Selection by band gap from crystals that contain magnesium

Target: band gap of 4.697 eV (tolerance 0.200 eV). Candidates: 14 crystals that contain magnesium. Method: BLYP, Quantum ESPRESSO 7.5, one candidate per run. The calculations use structures previously relaxed with PBEsol. Mean atomic mass of the candidates, known in advance:

```
candidate          mean atomic mass (u)
MgCdTe2 (P-4m2)                    98.0
MgIn2S4 (spinel)                   54.6
MgCd5O6 (P31m)                     56.9
MgS (P6_3mc)                       28.2
MgGa2GeN4 (I-4)                    36.6
MgCd3Te4 (P-43m)                  109.0
Ca3MgOF6 (Pmn2_1)                  25.0
MgZn2Cd3O6 (Cm)                    49.0
MgCo4NiO8 (F-43m)                  31.9
MgBe3Te4 (P-43m)                   70.2
Mg2SiO4 (spinel)                   20.1
Ca2Mg2OF6 (Pmmn)                   23.5
MgZn3Te4 (P-43m)                   91.4
MgZn5O6 (P31m)                     37.3
```

Earlier results for crystals that contain magnesium show that those with a higher mean atomic mass mostly have a smaller band gap. This guides the choice of candidates.

Candidate 1: MgZn2Cd3O6, result 0.633 eV.

This is too low, so a crystal with a lower mean atomic mass is next: Mg2SiO4, with 20.1 u. It gives 5.310 eV.

Fitting a straight line to the last two points gives a mean atomic mass of about 23.9 u. Ca2Mg2OF6, at 23.5 u, is the nearest match left. It yields 4.823 eV.

This is the crystal being searched for, and the search ends.